We search among 11 crystals of space group P-3m1 for one with a longitudinal speed of sound of 6.43 km/s. A difference of 0.10 km/s is allowed. Each candidate is calculated in turn with PBEsol in the unnamed code.

Below is the mean nearest-neighbour distance of each candidate, as found in earlier calculations.

```
candidate,mean nearest-neighbour distance (Å)
Zr2HfN3,2.25
Hf2TaC2N,2.25
Nb4Si2CN,2.30
Y2S3,2.70
Ti3SnPb2O9,2.11
MgCdS2,2.65
Sr3SeS2,3.01
Nb3SnPb2O9,2.18
Y2Se3,2.82
Sc5GaN6,2.21
Y2O3,2.26
```

Among crystals of space group P-3m1, a larger mean nearest-neighbour distance mostly goes with a lower longitudinal speed of sound. Earlier results show this. It guides our choice.

1. We begin with Nb3SnPb2O9 and obtain 5.50 km/s.
2. This lies below the target. So we move to a smaller mean nearest-neighbour distance. Ti3SnPb2O9 has 2.11 Å and gives 6.48 km/s.

This crystal meets the target of 6.43 km/s. The search ends after two runs.